Strain along [001] under uniaxial stress required for a target minimum optical phonon frequency in GeO2 (P4_2/mnm)

The target is a minimum optical phonon frequency of 152.38 cm⁻¹ for GeO2 (P4_2/mnm), within 0.70 cm⁻¹, and the setting to be found is the strain along [001] under uniaxial stress. All runs use PBEsol in ABINIT. Only the settings -1, 0, +1 and +2 % can be used for the calculations.

Starting at +2 %, the calculation gives 154.54 cm⁻¹.

The starting setting sat at the edge of what is available, and the value it produced is too high. That leaves only settings on one side. Running +1 % next gives 151.20 cm⁻¹.

Between +1 % and +2 %, two adjacent settings, the result passes through 152.38 cm⁻¹, yet neither setting lands within the tolerance. The closest result is 151.20 cm⁻¹, from +1 %. A linear estimate places 152.38 cm⁻¹ at roughly +1.4 %.